In this part we want to find which of 10 crystals of space group Pm-3m has a density of states near the Fermi level of 0.76 states/eV per atom, within 0.01 states/eV per atom. The density of states near the Fermi level is calculated for one candidate at a time with PBE in ABINIT.

The table below lists the volume per atom of each candidate, taken from earlier calculations.

| candidate | volume per atom (Å³) |
|---|---|
| Co3SnC | 11.3 |
| Ge | 19.9 |
| Mn3InC | 12.3 |
| As | 20.4 |
| HfIn3N4 | 13.1 |
| Sn | 29.5 |
| Mn3AlC | 11.0 |
| Se | 22.6 |
| Sb | 30.1 |
| Mn3GaC | 11.1 |

Among crystals of space group Pm-3m, earlier results show that a lower density of states near the Fermi level is mostly found where the volume per atom is larger. This guided our choice.

First we calculated Ge: 0.48 states/eV per atom.

The value is below the target, so we picked Mn3AlC, which has a smaller volume per atom (11.0 Å³). Its result is 0.76 states/eV per atom.

This crystal fits the target of 0.76 states/eV per atom, and the search ends after two runs.